**Which of the crystals of space group P6_3/mmc reaches a given electronic permittivity**

This section searches 14 crystals of space group P6_3/mmc for an electronic permittivity of 3.27 within 0.30. Each candidate is calculated in turn with r2SCAN+D3(BJ)-ATM in the unnamed plane-wave code. Previous calculations already determine the band gap for every candidate, which the table summarises.

| candidate | band gap (eV) |
|---|---|
| LiNbO2 | 1.852 |
| AlCuSe2 | 1.270 |
| ScAuO2 | 2.232 |
| CuScO2 | 2.572 |
| LiScO2 | 4.381 |
| MoS2 | 1.057 |
| RbScO2 | 1.568 |
| AlCuS2 | 1.713 |
| LaCuO2 | 2.754 |
| YCuO2 | 2.966 |
| AlCuO2 | 2.289 |
| LiO | 2.858 |
| WS2 | 1.173 |
| LaAgO2 | 3.334 |

Among crystals of space group P6_3/mmc, a larger band gap mostly goes with a lower electronic permittivity, according to earlier results. The search uses this to pick the next candidate. We begin with ScAuO2, which gives 6.66. We continue with LaAgO2, whose band gap is larger at 3.334 eV, because the last result is too high. This yields 4.49. The result is too high. A larger band gap points to LiScO2, with 4.381 eV, and the calculation gives 3.46. This crystal meets the target of 3.27, and the search stops.